**Search over biaxial strain in the (001) plane for a chosen band gap in CrO3 (Ama2)**

At which biaxial strain in the (001) plane does the band gap of CrO3 (Ama2) come to 1.949 eV, within 0.005 eV? Calculations with PBE+D3(BJ) in the unnamed plane-wave code are used to answer this. Calculations are available only at the following settings: -3.6, -2.4, -1.2 and 0 %.

The search begins at 0 %, which gives 2.045 eV.

The search proceeds to -2.4 % and obtains 1.979 eV. This follows from the first run, made at the edge of the range, having returned too high a value, which left only one side to explore.

Drawing a straight line through the last two results gives about -3.5 % for the target. The run is made at -3.6 %, the nearest available setting, and yields 1.951 eV.

This is within the tolerance, and the search ends after three runs.